We want to know at what biaxial strain in the (001) plane the in-plane stress of YSc2In3N6 (Cm) comes to −8.288 GPa, give or take 0.700 GPa. To find out, we run PBE in the unnamed plane-wave code. The settings we are able to run are -2.4, -1.2, +1.2 and +2.4 %, and no others.

We start at +1.2 % and get 2.933 GPa. A value that is too high has to be corrected, and because more stretching needs more tensile stress, the correction means going to −1.2 %. That run gives −3.589 GPa. A straight line through the last two runs reaches the target at about −2.9 %. The nearest setting available is −2.4 %, which gives −7.845 GPa. The result lies within the tolerance, which completes the search.